Among 14 crystals that contain silicon, we seek one whose density is 7.35 g/cm³ within 0.40 g/cm³, calculating candidates one by one with PBE in SIESTA. For each candidate, the mean atomic mass is available beforehand, as shown below.

```
candidate	structure	mean atomic mass (u)
Si5GeSn2	Pm	56
Ti2TaPtSi4	Pmmm	73
CoNiSi4	P4/mmm	38
Mg2Si	antifluorite	26
Si4Ge2Sn3C3	Cm	54
Si3C	P-4m2	24
YScSi2O7	C2	27
NiPt5SiGe3	Amm2	128
Ti3TaSi4	Pmmm	55
CoNi3SiGe3	Pm	60
NiPd5SiGe2	Pm	85
PtIrSi	half-Heusler	138
PdPtSi2	P2_1/m	89
HfSi2SnSe8	Pmmm	82
```

Earlier results for crystals that contain silicon show that those with a higher mean atomic mass mostly have a higher density, and this guides the choice of candidate.

We begin with Si3C, which gives 2.65 g/cm³. To raise the result, a candidate with a higher mean atomic mass is needed, and Ti2TaPtSi4 (73 u) is calculated next, giving 8.04 g/cm³. A linear estimate places the target at a mean atomic mass of about 67 u, and the remaining candidate nearest to it is CoNi3SiGe3, whose mean atomic mass is 60 u. Its result is 7.52 g/cm³. This is the crystal that was sought, and the search ends after three runs.